Which pressure gives KScHf2O6 (Amm2) a lattice parameter b of 5.52 Å, to a tolerance of 0.01 Å? Runs with PET-OMAD-S+D3(BJ) in UPET 0.3.1 settle the question. Runs can be performed only at 0, 2.5, 5 and 10 GPa.

The search begins at 0 GPa, which gives 5.61 Å. The value so far is too high. Since pressure usually shortens the lattice parameters, the next setting is 5 GPa, which gives 5.56 Å. A straight line through the last two runs reaches the target at about 9.0 GPa. The nearest available setting, 10 GPa, gives 5.52 Å. That result lies within the tolerance, and the search is complete.